## Search among crystals of three elements for a target Young's modulus

Among 11 crystals of three elements, I searched for one whose Young's modulus equals 142.5 GPa to within 10.0 GPa, using PET-MAD-S 1.6 calculations in UPET, one candidate at a time. For reference, the candidates and their mean nearest-neighbour distance, known from earlier calculations, are:

| candidate | structure | mean nearest-neighbour distance (Å) |
|---|---|---|
| Si4SnC5 | I-4m2 | 1.9265 |
| GeSeS | C2 | 2.2890 |
| La3AlN | Pm-3m | 2.7452 |
| TaNbP2 | P-6 | 2.4414 |
| MgZr2Ti | P4/mmm | 3.0462 |
| CuAgBr2 | R3m | 2.5019 |
| NbMoC2 | P4/mmm | 2.2124 |
| MgCd2Ag3 | P-3m1 | 2.8685 |
| Ge3SnTe4 | C2/m | 2.9707 |
| WMoN2 | Pnnm | 2.1744 |
| LaGa3Au | I-4m2 | 2.6955 |

I picked the next candidate using a trend seen in earlier results for crystals of three elements, where those with a larger mean nearest-neighbour distance mostly have a lower Young's modulus.

Starting with WMoN2, I obtain 452.4 GPa.

Because this is too high, I picked Ge3SnTe4 next, with a larger mean nearest-neighbour distance (2.9707 Å). The calculation yields 72.6 GPa.

A straight line through the last two results puts the target at a mean nearest-neighbour distance of about 2.8241 Å. Of the remaining candidates, MgCd2Ag3 comes nearest (2.8685 Å), and it gives 51.2 GPa.

This does not follow the rule of thumb: MgCd2Ag3 lies further from the target. The mean nearest-neighbour distance alone therefore does not decide the result, and I continued. Since the result falls short of the target, the next candidate has a smaller mean nearest-neighbour distance. I took LaGa3Au (2.6955 Å) and obtained 87.0 GPa.

A linear estimate from the last two points gives a mean nearest-neighbour distance of about 2.4273 Å, so I chose TaNbP2, whose mean nearest-neighbour distance of 2.4414 Å is the nearest among the remaining candidates. This gives 135.5 GPa.

The search therefore ends here, with this crystal as the one sought.